**Finding a crystal with a set elastic constant C44 among crystals that contain aluminium**

We searched 12 crystals that contain aluminium for one with an elastic constant C44 of 122.89 GPa (within 3.00 GPa). Candidates were calculated one after another with PBEsol in Quantum ESPRESSO.

Each candidate's formation energy had been calculated earlier. These values are given below.

| candidate | structure | formation energy (eV/atom) |
|---|---|---|
| Al4AsP3 | I-42m | -0.541 |
| ScAlIn2N4 | R3m | -0.713 |
| ScAl2GaN4 | R-3m | -1.204 |
| Sc2AlInN4 | P3m1 | -1.207 |
| CaAl2Si2 | P-3m1 | -0.310 |
| AlMo3 | Pm-3n | -0.244 |
| Al2InAs2P | I-4m2 | -0.375 |
| AlIn3P4 | P-4m2 | -0.292 |
| MgAl2Se4 | spinel | -0.950 |
| Al2GaSb2As | I-4m2 | -0.198 |
| Sr3Al2O6 | I4/mmm | -3.002 |
| Sc2AlGaN4 | R3m | -1.384 |

Earlier results for crystals that contain aluminium showed that those with a higher formation energy mostly have a lower elastic constant C44. This guided the choice of candidates.

For CaAl2Si2, the first candidate, the result was 39.42 GPa. This was too low, so a crystal with a lower formation energy came next: Sc2AlGaN4, whose formation energy is -1.384 eV/atom. It gave 123.72 GPa. It was within the tolerance, so this crystal was the one sought and the search stopped.